Our aim was to find a candidate among 12 crystals that contain aluminium with an effective electron mass within 0.010 mₑ of 0.358 mₑ. The calculations were done one crystal at a time in CP2K with PBEsol.

Earlier calculations give us the band gap of each candidate, listed in the following table.

```
candidate       structure  band gap (eV)
AlInO3             I4/mcm          0.721
YScAl2N4             Fmmm          0.622
Sc3AlGaInN6            Cm          2.192
Li3Al2GaO6           C2/m          4.889
ScAl2BiO6              R3          2.739
GaAlN2                 C2          2.151
Al2InAs2P            P3m1          0.798
Al2InN3             I-4m2          1.699
AlAuS2              I-42d          0.604
YAl2GaO6               R3          3.827
ScAl2N3             I-4m2          2.321
Al8In2Sb2As3P5         Cm          0.386
```

To pick candidates, we used a trend from earlier results for crystals that contain aluminium. There, a larger band gap mostly comes with a larger effective electron mass.

For GaAlN2, our first candidate, we get an effective electron mass of 0.242 mₑ.

That falls short of the target. Moving to a larger band gap, we tried YAl2GaO6 at 3.827 eV, which gives 0.361 mₑ.

This crystal fits the target of 0.358 mₑ, and the search ends after two runs.